# Matching a chosen volume per atom within a set of crystals that contain iron

The question here is which of 9 crystals that contain iron has a volume per atom of 8.712 Å³, within 0.400 Å³. We calculate the volume per atom one candidate at a time, with PET-OMat-S in UPET 0.3.1.

We already have the mean atomic mass of all candidates. Here it is:

| candidate | structure | mean atomic mass (u) |
|---|---|---|
| FeCo2PtB4 | Pm | 52 |
| Mn2Fe4CoPt | P4/mmm | 73 |
| Fe7Co | Im-3m | 56 |
| NaFe2Sb2 | I4/mmm | 76 |
| FeNi3 | P4/mmm | 58 |
| Fe7Co4Pt3 | P4/mmm | 87 |
| Ba2FePbO6 | Fm-3m | 63 |
| FeSbTe | P2_1/c | 102 |
| FeS2 | Pnnm | 40 |

Previous results for crystals that contain iron show volume per atom mostly increasing with mean atomic mass, so the candidates are chosen with that in mind. To begin, we calculate FeSbTe and obtain 20.513 Å³. We need to come down, so we try FeCo2PtB4, whose mean atomic mass of 52 u is lower. The calculation gives 8.563 Å³. Since the value is within the tolerance, this is the crystal the search was meant to find.